**Biaxial strain in the (001) plane as a means of setting the mean nearest-neighbour distance of Cd3TeSeS (Imm2)**

The question taken up next concerns Cd3TeSeS (Imm2): which biaxial strain in the (001) plane gives it a mean nearest-neighbour distance of 2.677 Å, to within 0.001 Å? It is settled by calculations with PBE in GPAW. Calculations are available at -1, 0, +1 and +2 % and at no other settings.

The first run, at 0 %, gives 2.665 Å.

So far the result is too low. It is known that stretching a crystal usually moves its atoms apart, and this points the search toward +2 %. The value there is 2.677 Å. Since this falls within the tolerance, the search is complete.